Among 14 crystals that contain indium, we look for one with a band gap of 0.615 eV ± 0.060 eV. Candidates are calculated one by one with PBE in ABINIT. Relaxation of the structures was done first, with PBEsol.

Known beforehand is the mean atomic mass of every candidate:

```
candidate    structure  mean atomic mass (u)
AlIn3As3N         P3m1                  76.3
AlGaInSb3         P3m1                  96.1
GaInTe5            I-4                 117.5
In4SbAsP2           Cm                  89.7
In2BP3            P3m1                  55.6
K2InAgCl6        Fm-3m                  51.4
AlInB3N5            Cm                  24.4
YScAl2In2N6       P3m1                  41.8
In2O             Pn-3m                  81.9
In2O3              R3m                  55.5
YSc2In2N5         Imm2                  47.8
InAlSb2           P3m1                  96.3
LiInTe2         I4/mcm                  94.2
InCuO             Cmme                  64.8
```

For crystals that contain indium, a higher mean atomic mass has mostly gone with a smaller band gap in earlier results, and the choice follows this.

For LiInTe2, the first candidate, the band gap is 0.394 eV.

Too low, so next a crystal with a lower mean atomic mass: In2O, at 81.9 u. It gives 0.000 eV.

In2O moved the result away from the target, against the rule of thumb. So mean atomic mass is not all that counts. The search continues. Since the value is too low, the next candidate has a lower mean atomic mass: In2BP3, with 55.6 u. Result: 0.000 eV.

The result is below the target. A lower mean atomic mass is needed, so AlInB3N5 (24.4 u) comes next and gives 2.095 eV.

The last two results give a linear estimate of about 46.4 u for the mean atomic mass. Among the rest, YSc2In2N5 (47.8 u) is nearest. It gives 1.022 eV.

Drawing a straight line through the last two results gives a mean atomic mass of about 56.7 u. The closest remaining crystal is In2O3, at 55.5 u, with 0.636 eV.

This matches the target of 0.615 eV, so this crystal is the one sought. The search ends after six runs.